Dependence of the band gap of GeSb2Te4 (Cm) on the share of Sb replaced by Bi

I looked for the share of Sb replaced by Bi at which the band gap of GeSb2Te4 (Cm) reaches 0.34 eV, within 0.01 eV, by calculating it with SCAN+rVV10 in VASP 6.6.1. I took the geometries from a prior relaxation with rev-vdW-DF2. Only 0, 25, 50, 75 and 100 % can be used as settings.

At 0 %, the first calculation yields 0.22 eV.

The value from the first run, taken at an end of the range, was too low. The settings left to try all lie on the same side of it. Of these, 50 % is next, with a result of 0.29 eV.

Drawing a straight line through the two most recent results puts the target at roughly 86 %. The nearest setting I can use is 75 %. It gives 0.33 eV.

This falls within the tolerance, which ends the search after three runs.